### Share of Mg replaced by Ca as a means to set the Young's modulus of MgHgO2 (R-3m)

At which share of Mg replaced by Ca does the Young's modulus of MgHgO2 (R-3m) reach 74.7 GPa, within 1.0 GPa? We answer this with revPBE0 calculations in the unnamed code. Calculations are available only at 0, 33.3, 66.7 and 100 %.

The first run, at 0 %, gives 82.5 GPa.
The opening run at an extreme setting came out too high, which leaves settings on one side only. At 33.3 %, the value is 74.2 GPa.
The result lies within tolerance, so the search stops after two runs.
Between the runs, interpolation gives about 31.3 % for exactly 74.7 GPa.